## Finding the pressure that gives CaMn2AsP (P3m1) a chosen density

PBE calculations in SIESTA are used to find the pressure at which the density of CaMn2AsP (P3m1) equals 4.3 g/cm³ to within 0.1 g/cm³. Runs are available at 0, 2, 4 and 8 GPa and at no other settings.

Starting at 8 GPa, we get a result of 4.8 g/cm³. The value obtained so far is too high. Since pressure raises the density, the next run uses 2 GPa, which gives 4.5 g/cm³. Fitting a straight line through the last two runs, we expect the target near −2.0 GPa. The closest setting available is 0 GPa, and there the result is 4.3 g/cm³. So 0 GPa is the setting we were looking for. It gives 4.3 g/cm³, close enough to 4.3 g/cm³.